### Screening of crystals that contain tin for a given volume per atom

This report covers a search among 12 crystals that contain tin for a volume per atom of 25.9 Å³ within 0.5 Å³. Each candidate is calculated separately with PBE+D3(BJ) in the unnamed plane-wave code.

The mean atomic mass is already known for all candidates and is listed as follows.

```
candidate             mean atomic mass (u)
Mg2Sn (antifluorite)                    56
SnSe (GeS type)                         99
SnO (litharge)                          67
SnO2 (Pa-3)                             50
Sn2SeO (R-3m)                           83
SnO (CsCl type)                         67
SnSe2 (CdI2 type)                       92
SnH3 (ReO3 type)                        30
SnSe (P-6m2)                            99
SnSe (CsCl type)                        99
Cu2ZnSnS4 (I-4)                         55
Sr3SnO (Pm-3m)                          80
```

In earlier results for crystals that contain tin, mean atomic masses and volumes per atom mostly moved in the same direction: a higher mean atomic mass, a larger volume per atom. This trend guides the selection here.

1. The search begins with SnO (litharge), for which the result is 17.5 Å³.
2. This is too low, so a crystal with a higher mean atomic mass is next: SnSe2, with 92 u. It gives 25.6 Å³.

That matches the target of 25.9 Å³, so this crystal is the one sought. The search is complete after two runs.